The question here is which biaxial strain in the (11-20) plane sets the volume per atom of CoRh (R-3m) to 13.564 Å³, within 0.030 Å³, and we answer it with PW91 calculations in SIESTA. The available settings are 0, +1.2, +2.4 and +3.6 %, and no others.

Our first run uses 0 % and returns 12.877 Å³. The current result is too low. It is known that stretching a crystal usually gives it more volume. The search accordingly steps to +2.4 %, where the value becomes 13.319 Å³. From a linear estimate through the last two runs, the target lies at about +3.7 %. The closest setting we can use is +3.6 %, which gives 13.553 Å³. With this value inside the tolerance, no further run is needed.